## Search over strain along [100] under uniaxial stress for a chosen volume per atom of TaNbV2O8 (C2/m)

The question is which strain along [100] under uniaxial stress brings the volume per atom of TaNbV2O8 (C2/m) to 11.54 Å³, within 0.01 Å³. Each run uses MACE-MPA-0 in MACE. Available settings for runs: -3, -1.5, 0, +1.5 and +3 %, and none in between.

Run one: 0 %, with 11.60 Å³.

It is known that stretching a crystal usually gives it more volume. With the current value too high, the next setting is -3 %, giving 11.48 Å³.

A linear estimate from the last two runs puts the target near -1.5 %. The closest setting, -1.5 %, yields 11.54 Å³.

This is within tolerance of the target, 11.54 Å³, and the search ends after three runs.